The question is which of 10 crystals that contain titanium has a shear modulus of 44.80 GPa, within 5.00 GPa. The shear modulus is calculated one candidate at a time with r2SCAN in the unnamed plane-wave code.

The table below gives the formation energy of each candidate, taken from earlier calculations.

```
candidate    structure  formation energy (eV/atom)
HfTi3Al2C2        P3m1                       −0.80
Ti3Au       Cu3Au type                       −0.27
TiTaMo            P3m1                       −0.10
TiWC2             Pmm2                       −0.18
Hf2TiC2N         P-3m1                       −1.41
TiAlIr            I4mm                       −0.80
TiCrSiC3          P3m1                       −0.02
Ti5Se4            I4/m                       −1.19
ZrHfTi2N4        I-4m2                       −1.89
TiNbRuMo         F-43m                       −0.39
```

Among crystals that contain titanium, a higher formation energy mostly goes with a lower shear modulus. The search uses this rule to choose the next candidate. The first candidate is ZrHfTi2N4. Its shear modulus comes out as 172.42 GPa. Too high, so we move to a higher formation energy. The candidate is TiNbRuMo, at −0.39 eV/atom. The calculation yields 93.98 GPa. The value is above the target. The next candidate needs a higher formation energy. TiCrSiC3 has −0.02 eV/atom and gives 44.43 GPa. The target is reached with TiCrSiC3, at 44.43 GPa. This took three runs.